This search seeks the biaxial strain in the (0001) plane at which the minimum direct gap of Mg2SiGeO6 (R3) equals 4.819 eV within 0.020 eV, computed with PBEsol in GPAW 26.7.0. The accessible settings are restricted to -0.5, 0, +0.5 and +1 %.

The first run, at 0 %, gives 4.734 eV. This is too low, and one run does not show the direction, so a second run follows at +1 %. It gives 4.435 eV. From a straight line through the last two points, the target lies near −0.28 %. The run at −0.5 %, closest to it, yields 4.814 eV. With this result within tolerance, the search for 4.819 eV ends.

The following table collects all runs above, in order of execution.

| strain (%) | minimum direct gap (eV) |
|---|---|
| 0 | 4.734 |
| 1 | 4.435 |
| −0.5 | 4.814 |